## Looking through crystals that contain oxygen for a given band gap

We want a crystal with a band gap of 2.42 eV, give or take 0.20 eV, from a set of 16 crystals that contain oxygen. Each candidate gets its own evGW@r2SCAN calculation in VASP. The geometries used here had been relaxed with PBEsol first.

The mean atomic mass of each candidate is known in advance and listed here.

```
candidate  structure  mean atomic mass (u)
CrSbO3           R3c                    44
Li3PO4        Pmn2_1                    14
Ca2ZrSnO6       Pmm2                    39
NaLiO2          Cmcm                    15
Ba2ZrSnO6     P4/mmm                    58
Al2Ag2SO3         C2                    44
Al2Ag2S3O         C2                    48
Hf2N2O        I4/mmm                    80
ZrSnPb2O6       Pmm2                    72
CrBiO3           R3c                    62
Zr2HfTiO8       C222                    45
ScCrO3           R3c                    29
LiO         P6_3/mmc                    11
GaAgO2          R-3m                    52
Zr2N2O        I4/mmm                    45
AlAgO2         I-42d                    42
```

Among crystals that contain oxygen, a higher mean atomic mass has mostly gone with a smaller band gap in earlier results. That guides the choice here.

1. We start with Zr2N2O and get 2.99 eV.
2. That is above the target. A crystal with a higher mean atomic mass should help, so GaAgO2 (52 u) is next, giving 2.36 eV.

This is the one. No further candidates are needed.